Goal: find one of 11 films with (100) faces with an ionisation energy of 5.9 eV, within 0.1 eV. Candidates are calculated one by one with PBEsol in VASP. For each candidate, the band gap is known from earlier calculations. The table shows these values.

```
candidate       crystal structure    film  band gap (eV)
AlGa2P3(100)                 Imm2   3.9 Å            1.9
LiSnSb(100)                Cmc2_1   8.5 Å            0.4
SiGeO4(100)                Pmn2_1   5.6 Å            2.8
Cs5Br4Cl(100)                I4/m  11.3 Å            4.1
CsSrBr3(100)                 Pnma   4.2 Å            3.8
Ga5P4N(100)                  Imm2   7.4 Å            1.4
Te8S(100)                      C2  14.7 Å            0.5
TiSiO4(100)                Pmn2_1   7.0 Å            1.6
Al2O3(100)                   C2/m  17.2 Å            4.3
TiCdCu2S4(100)              I-42m  10.9 Å            0.8
SnPb2S3(100)                 Immm   8.3 Å            1.0
```

In earlier results for films with (100) faces, the band gap and the ionisation energy mostly rise together. A larger band gap points to a higher ionisation energy. This guides the search.

Candidate 1 is SnPb2S3(100), with a result of 4.5 eV.

Too low. We pick a candidate with a larger band gap, SiGeO4(100) (2.8 eV). The result is 8.1 eV.

A straight line through the last two results points to a band gap of about 1.7 eV. So TiSiO4(100), with 1.6 eV, is next. This gives 5.9 eV.

The search is complete. This is the crystal it was looking for.